At which biaxial strain in the (0001) plane does ReMo3S8 (P-6m2) reach a mean nearest-neighbour distance of 2.395 Å, within 0.001 Å? This is determined by calculations with PBE+D3(BJ) in GPAW 26.7.0. The data set contains runs at -1, 0, +1 and +2 % and at no other settings.

The search starts at 0 %, which gives 2.398 Å. -1 % is chosen next. The value so far is too high, and stretching a crystal usually moves its atoms apart. The run with -1 % gives 2.394 Å. That lies within the tolerance, so no further runs are made.